Among 10 crystals of three elements, I want the one whose maximum atomic spin moment comes to 3.4 μB within 0.1 μB. The maximum atomic spin moment is calculated with PBE in Quantum ESPRESSO, candidate by candidate. For each candidate the volume per atom is already known from earlier calculations, as follows.

| candidate | volume per atom (Å³) |
|---|---|
| MnRh2Sn (Heusler) | 15.6 |
| CoRuSi2 (P2_1) | 12.2 |
| MnFeCo6 (Fm-3m) | 11.2 |
| FeCoSi2 (P2_1) | 11.0 |
| Sc2FeSe4 (spinel) | 23.9 |
| Li2FeTe2 (P-4m2) | 25.9 |
| HfCo3P2 (P6/mmm) | 12.3 |
| Mn6CuPt5 (Pmmm) | 14.8 |
| SrMnPb2 (I4/mmm) | 30.4 |
| CuSeO4 (Cmcm) | 12.7 |

I go by a trend from earlier results for crystals of three elements: the ones with a larger volume per atom mostly also have a larger maximum atomic spin moment.

I begin with HfCo3P2 and get 0.3 μB. That is below the target. I move to a larger volume per atom and take Sc2FeSe4 (23.9 Å³), which gives 3.2 μB. Linear estimate: a volume per atom of about 24.7 Å³. Among the remaining crystals Li2FeTe2 comes closest at 25.9 Å³. It gives 3.3 μB. This is the crystal I was looking for, and the search ends after three runs.